### Selecting from crystals that contain tantalum by mean nearest-neighbour distance

Among 17 crystals that contain tantalum, we look for one with a mean nearest-neighbour distance of 2.6994 Å, within 0.0300 Å. The mean nearest-neighbour distance is calculated with PBEsol using the unnamed plane-wave code, for one candidate after another. The table below gives the known mean atomic mass of each candidate.

```
candidate               mean atomic mass (u)
TiTaCu2 (P-6m2)                           89
ZrTaCu2 (P-6m2)                          100
TiTaAg2 (P-6m2)                          111
Ba3Sr2Ta2Nb2O15 (P3m1)                    57
TaNbO5 (P1)                               51
Ba2LaTaO6 (Fm-3m)                         69
MgTa2O6 (Pmn2_1)                          54
Hf6Ta2Si2GeC (C2)                        131
TaWN2 (Cm)                                98
HfTaSiC (R3m)                            100
Ta3PC2 (R32)                             100
Li4TaNb2BiO12 (R3)                        40
TiTaW2 (Cmm2)                            149
Ta5Nb3N8 (Amm2)                           81
LiTa2AgTe6 (C2/m)                        124
Hf2Ta3NbC6 (Pm)                           89
Ta3W (Fm-3m)                             182
```

Earlier results for crystals that contain tantalum show that those with a higher mean atomic mass mostly have a larger mean nearest-neighbour distance, and this guides the choice of candidates. Our first choice is ZrTaCu2, and its mean nearest-neighbour distance turns out to be 2.7600 Å. This is too high, so a crystal with a lower mean atomic mass comes next: TiTaCu2, with 89 u. It gives 2.7194 Å. Since the result lies within the tolerance of the target, this is the crystal we were searching for.